For LaPt2Si (R-3m), the strain along [11-20] under uniaxial stress is varied until the Fermi velocity lies within 0.009 ×10⁵ m/s of 6.235 ×10⁵ m/s. The Fermi velocity at each setting is calculated with PBEsol in GPAW. Runs are available only at -1, 0, +1 and +2 %.

The first run, at +1 %, gives 6.292 ×10⁵ m/s. The value exceeds the target. With a single point the direction is unknown, so the next run is at -1 %, giving 6.163 ×10⁵ m/s. A linear estimate from the last two runs puts the target near +0.1 %. The closest setting available is 0 %, and it yields 6.235 ×10⁵ m/s. This is within the tolerance, and the search ends.

The complete set of runs, in the order they were made, appears in the table below.

```
strain (%)  mean Fermi velocity (×10⁵ m/s)
1                                    6.292
-1                                   6.163
0                                    6.235
```